Among 12 crystals of space group R-3m, the one with a density of 2.02 g/cm³, within 0.30 g/cm³, is sought. Candidates are calculated one after another with PBEsol, using VASP.

For each candidate, the mean atomic mass is known in advance. The values are:

| candidate | mean atomic mass (u) |
|---|---|
| NaHF2 | 15 |
| CdSe2 | 90 |
| LiPb | 107 |
| CuPt | 129 |
| Bi2Te3 | 160 |
| La2MgAl3 | 64 |
| Nb | 93 |
| Cu | 64 |
| B6As | 20 |
| Ti2Si | 41 |
| K2LiBr3 | 54 |
| Cs2BrF | 91 |

Previous results for crystals of space group R-3m show mean atomic mass and density rising together in most cases, those with a higher mean atomic mass having a higher density. This was used to direct the search.

For the first candidate, CuPt, the density comes out as 16.00 g/cm³. This result is too high, so a crystal with a lower mean atomic mass is taken next: NaHF2, with 15 u. It gives 2.16 g/cm³. This crystal is therefore the one sought.